# Identifying a crystal with a prescribed surface energy among films with (10-10) faces that contain tellurium

The goal was to identify which of 10 films with (10-10) faces that contain tellurium has a surface energy of 0.51 J/m² to within 0.01 J/m². For this purpose, the surface energy was calculated with PBEsol in the unnamed code, one candidate after another.

The table below lists the mean nearest-neighbour distance of each candidate, as known from earlier calculations.

```
candidate        crystal structure    film  mean nearest-neighbour distance (Å)
AuPd2Te6(10-10)              P-31m  12.3 Å                               2.6345
MgTe(10-10)              NiAs type  10.9 Å                               2.9114
RhTe2(10-10)             CdI2 type  10.2 Å                               2.5723
CdTe(10-10)                 P3_121   9.1 Å                               2.7595
ScInTe2(10-10)                R-3m  10.8 Å                               2.8709
PtTe(10-10)              NiAs type  11.0 Å                               2.7582
Sn3Te2Se(10-10)              P-3m1  11.3 Å                               2.9299
Pd2Te3(10-10)                  R-3   8.1 Å                               2.6136
Pd3PtTe4(10-10)              P-3m1  10.8 Å                               2.7292
Sn3Te2S(10-10)               P-3m1  15.0 Å                               2.8855
```

Since earlier results for films with (10-10) faces that contain tellurium show that a lower surface energy is mostly found where the mean nearest-neighbour distance is larger, the search was directed accordingly. The initial calculation, for ScInTe2(10-10), gives 0.70 J/m². As the value lies above the target, the search continued with Sn3Te2Se(10-10), which has a larger mean nearest-neighbour distance of 2.9299 Å and gives 0.41 J/m². A straight line through the last two results puts the target at a mean nearest-neighbour distance of about 2.9096 Å. Of those left, MgTe(10-10) comes nearest (2.9114 Å), and it gives 0.51 J/m². The crystal thus meets the target of 0.51 J/m² within the tolerance and is the one the search was aimed at.